# Looking through crystals of two elements for a crystal with a given Debye temperature

Among 10 crystals of two elements, we look for a Debye temperature of 292 K, give or take 10 K. The candidates are calculated one after another using BEEF-vdW in VASP.

For every candidate, the mean atomic mass is already known and listed here.

\begin{tabular}{lr}
\hline
candidate & mean atomic mass (u) \\
\hline
PtS (rock salt) & 113.6 \\
TaPt (P4/mmm) & 188.0 \\
FeSn (CsCl type) & 87.3 \\
Ti3Cu (Pm-3n) & 51.8 \\
In2Rh (antifluorite) & 110.8 \\
AlFe (CsCl type) & 41.4 \\
TaPd (P4/mmm) & 143.7 \\
BeTe (zinc blende) & 68.3 \\
TaRh (P4/mmm) & 141.9 \\
CrNi4 (I4/m) & 57.4 \\
\hline
\end{tabular}

For crystals of two elements, earlier results suggest a simple guide: a higher mean atomic mass usually comes with a lower Debye temperature. For In2Rh, the first candidate, we obtain 211 K. We need to go up, so we try a lower mean atomic mass: BeTe at 68.3 u, which gives 330 K. A straight line through the last two results puts the target at a mean atomic mass of about 81.9 u. Of the crystals left, FeSn comes nearest, at 87.3 u, and gives 285 K. This is close enough, so the search ends with this crystal after three runs.